# Locating a target lattice parameter a for Sn (diamond) by varying the share of Sn replaced by Ge

For Sn (diamond), the aim is a lattice parameter a of 5.783 Å, within 0.040 Å, and the quantity to be varied is the share of Sn replaced by Ge. The calculations were carried out at the CHGNet 0.3.0 level in the chgnet package. Calculations are, however, available only at 0, 12.5, 62.5, 87.5 and 100 %, so the answer must be drawn from these settings alone.

A first calculation at 62.5 % produces 6.122 Å. This is too high, and a single run does not show in which direction to proceed, so a second run is made at 100 %. It gives 5.758 Å. As this is within the tolerance of the target, the search is complete, having required two runs in all. Interpolation indicates that exactly 5.783 Å lies at about 97.4 %.